Reaching a target band gap in SrAl2SnO6 (I-42m) through the pressure

The task is to find the pressure that gives SrAl2SnO6 (I-42m) a band gap of 1.50 eV within 0.01 eV. Each run is an r2SCAN calculation in VASP. The set of possible settings is fixed: 0, 2, 4 and 6 GPa.

A first calculation at 0 GPa returns 1.44 eV. The first result, taken at the outermost setting, was under the target. The search can only move one way from there, so 2 GPa followed, giving 1.47 eV. From the last two runs, a linear estimate lands at about 4.0 GPa. At 4 GPa, the closest setting available, the result is 1.50 eV. That result is within the tolerance of the target, which ends the search.